Calculations with PBE in CP2K are used to find the share of Si replaced by Ge at which the Debye temperature of Si (diamond) comes to 396.85 K, within 10.00 K. Runs are possible at 0, 37.5, 62.5, 75 and 100 % and at no other settings.

A first run was made at 37.5 %, giving 488.75 K.

The result is too high. Since one run does not show which way to go, a second run was made at 62.5 %, giving 421.86 K.

A linear estimate from the last two runs places the target near 72 %. The closest available setting is 75 %, where 392.13 K was obtained.

The result lies within the tolerance of the target, and no further runs are made. In total, three runs were required.